We want to find, among 10 crystals of space group Pm, one whose band gap is 1.161 eV to within 0.050 eV. Each candidate is calculated in turn with r2SCAN+D3(BJ) in GPAW. The following table gives the mean nearest-neighbour distance of the candidates, as found in earlier calculations.

```
candidate      mean nearest-neighbour distance (Å)
Zn4TeSe2S                                    2.405
HfSnTe3S                                     2.720
NbW3Se8                                      2.549
HfTiSn2Se3S5                                 2.538
GeSnSe2S2                                    2.511
Al7GaTe3Se3S2                                2.465
ZrSeS2                                       2.391
NbGaSe2S2                                    2.394
WTeSe                                        2.589
HfTiTe2Se2                                   2.654
```

The choice is guided by a trend seen in earlier results for crystals of space group Pm: a larger mean nearest-neighbour distance mostly comes with a smaller band gap.

A first calculation for HfTiSn2Se3S5 yields a band gap of 0.000 eV. Being below the target, this points to a smaller mean nearest-neighbour distance, so we try ZrSeS2 at 2.391 Å. It yields 1.146 eV. This is the crystal that was sought, so the search ends here.